Finding the biaxial strain in the (11-20) plane at which Ge3Sn (P3m1) reaches a chosen mean nearest-neighbour distance

Using VASP 6.6.1 and r2SCAN, we look for the biaxial strain in the (11-20) plane at which the calculated mean nearest-neighbour distance of Ge3Sn (P3m1) equals 2.5139 Å, allowing a deviation of 0.0010 Å. Only 0, +0.5, +1 and +1.5 % are available as settings for the runs, and any answer must be chosen from among them.

Our first run is at +1 %, and it comes out at 2.5276 Å. Since the value is too high and stretching a crystal usually moves its atoms apart, there is no need to test settings on the other side. The next run, at 0 %, produces 2.5145 Å. The result is within the accepted tolerance, so we can stop.